For AlP (zinc blende), which pressure gives a minimum direct gap of 3.7 eV within 0.1 eV? Calculations with PBE in FLEUR answer this. Before these calculations, the structures were relaxed with PBEsol. We can run at 0, 1.5, 3 and 6 GPa and at no other setting.

Start at 0 GPa. Result: 3.3 eV. The first run used a setting at the end of the range. Its result was too low. Only settings on one side remain. The next run uses 1.5 GPa. It gives 3.4 eV. A straight line through the last two runs reaches the target at about 6.0 GPa. The nearest available setting is 6 GPa. It gives 3.7 eV. The result is close enough to 3.7 eV. The search ends here, after three runs.